The search looks among 14 point defects in crystals that contain sulfur for one with a change in volume per atom of -2.228 %, within 0.200 %. Each candidate is calculated in turn with PBE+D3(BJ) in GPAW. For each candidate, the distance to the site's neighbours was calculated earlier. These values appear below.

| candidate | crystal structure | defect | mean distance to neighbours (Å) |
|---|---|---|---|
| GeSn4Se5S5 | P3m1 | 6.67% Cl | 2.7805 |
| WMo3S8 | Cm | 12.5% Cl | 2.5081 |
| TaWS4 | P-6m2 | Cl-doped, cell of 24 atoms | 2.5376 |
| TaNbSe2S2 | P-6m2 | Sc-doped, cell of 24 atoms | 2.5549 |
| TaMoSe2S2 | P-6m2 | Bi-doped, cell of 24 atoms | 3.0187 |
| ZrTiS4 | P-3m1 | As-doped, cell of 24 atoms | 2.6990 |
| Mo4Se7S | P3m1 | Cl-doped, cell of 36 atoms | 2.4779 |
| TiMoS4 | P-6m2 | Cl-doped, cell of 24 atoms | 2.4755 |
| MoS2 | P6_3/mmc | 25% P | 2.4376 |
| HfTeS | P3m1 | I-doped, cell of 27 atoms | 2.9228 |
| Mo2TeS3 | Cm | P-doped, cell of 24 atoms | 2.4269 |
| ZrSnS4 | P2/m | Te-doped, cell of 24 atoms | 2.9349 |
| TiS2 | CdI2 type | Ta-doped, cell of 27 atoms | 2.4386 |
| ZrHfS4 | P2/m | Sb-doped, cell of 24 atoms | 2.5958 |

Earlier results for point defects in crystals that contain sulfur suggest a rule. A larger distance to the site's neighbours mostly comes with a larger change in volume per atom. Candidates were chosen with this in mind.

The first calculation, for I-doped HfTeS, gives 3.613 %.

This is too high. A crystal with a smaller distance to the site's neighbours is next. This is P-doped Mo2TeS3, with a distance to the site's neighbours of 2.4269 Å. It gives -3.059 %.

From the last two results, a linear estimate gives a distance to the site's neighbours of about 2.4887 Å. The next candidate is Cl-doped Mo4Se7S, with 2.4779 Å. It gives -0.693 %.

A linear estimate from the last two results gives a distance to the site's neighbours of about 2.4448 Å. The closest remaining crystal is Ta-doped TiS2, at 2.4386 Å. Its result is 0.871 %.

Ta-doped TiS2 does not follow the rule of thumb. Its result lies further from the target. Other factors besides the distance to the site's neighbours play a part. The search continues. MoS2 with 25% P follows, as its distance to the site's neighbours of 2.4376 Å is smaller and the last result was too high. The result is -2.367 %.

This crystal is therefore the one sought.